### On the biaxial strain in the (001) plane required for a specified minimum direct gap in KNbO3 (cubic perovskite)

Calculations with PBEsol in VASP are used to find the biaxial strain in the (001) plane at which the minimum direct gap of KNbO3 (cubic perovskite) matches 2.179 eV, with a tolerance of 0.001 eV. Runs were possible at -2, -1, 0, +1 and +2 % only, and the discussion below is confined to these settings.

As a starting point, the calculation at 0 % gives 2.166 eV. The result is too low. Since one run alone does not indicate the direction in which to proceed, a further calculation follows at -1 %, which yields 2.179 eV. The deviation from the target is within the tolerance. The search is accordingly complete after two runs.